**Which strain along [111] under uniaxial stress gives InSb (zinc blende) the wanted volume per atom**

The question is at which strain along [111] under uniaxial stress the volume per atom of InSb (zinc blende) reaches 36.8 Å³, within 0.1 Å³. I answered it with PBE calculations in ABINIT. We can only run the calculations at -1.2, 0, +1.2 and +2.4 %.

Run one, at 0 %: 36.5 Å³.

The value so far is too low. Since stretching a crystal usually gives it more volume, the next run was +2.4 %, which gave 37.0 Å³.

A straight line through the last two runs reaches the target at about +1.4 %. The nearest available setting is +1.2 %, which gives 36.8 Å³.

The result is within the tolerance. The search is finished after three runs.